**A band gap target and a screen of crystals that contain cadmium**

Among 13 crystals that contain cadmium, which one reaches a band gap of 1.5 eV, within 0.1 eV? Candidates are calculated one by one with PBEsol in Quantum ESPRESSO 7.5. All calculations start from structures already relaxed with PBE.

The mean atomic mass is already known for every candidate, as listed below.

| candidate | structure | mean atomic mass (u) |
|---|---|---|
| CdTe | zinc blende | 120 |
| CdNi3C | Pm-3m | 60 |
| Ba2CdB6O12 | R-3 | 31 |
| Ga2CdO4 | spinel | 45 |
| MgZnCdTe3 | P3m1 | 97 |
| BeCd2HgSe4 | Pm | 94 |
| MgZn5Cd2Se8 | P3m1 | 75 |
| Cd3PbSe4 | R3m | 108 |
| Li4Cd2SnPb | R-3m | 72 |
| CdSO4 | Pmn2_1 | 35 |
| ZnCdSn2O6 | Cm | 51 |
| CdHClO | P6_3mc | 41 |
| Cd5Te3Se2 | Cm | 110 |

To pick the next candidate, it helps that earlier results for crystals that contain cadmium show the band gap mostly falling as the mean atomic mass rises: a higher mean atomic mass tends to mean a smaller band gap.

I began with MgZn5Cd2Se8 and got a band gap of 0.7 eV. The value falls short, so the choice falls on ZnCdSn2O6, which has a lower mean atomic mass of 51 u. It gives 0.8 eV. With the last result too low, CdSO4 follows (mean atomic mass 35 u, which is lower), and it gives 2.9 eV. Drawing a straight line through the last two points, the target sits near a mean atomic mass of 46 u. The closest remaining candidate is Ga2CdO4 at 45 u, which gives 1.5 eV. This crystal matches 1.5 eV within tolerance, which ends the search.